For LiBr (rock salt), the aim was to find the pressure at which the band gap reaches 5.908 eV, to within 0.005 eV. The calculations were made with TPSS in Quantum ESPRESSO. The calculations used crystal structures that had previously been relaxed with PBEsol. Please keep in mind that the runs are restricted to 0, 5, 10, 15 and 20 GPa.

The starting point was 0 GPa, where the result was 5.321 eV. 5 GPa was tried next, because the first run, made at the end of the range of settings, gave a value that was too low and left candidates on one side only. It gave 5.851 eV. Since the last step helped but did not go far enough, I continued to 15 GPa, which gave 5.893 eV. Drawing a straight line through the last two results, one arrives at about 18.6 GPa. The closest setting available is 20 GPa, and it gave 5.905 eV. With this result the target is met within the tolerance, after four runs.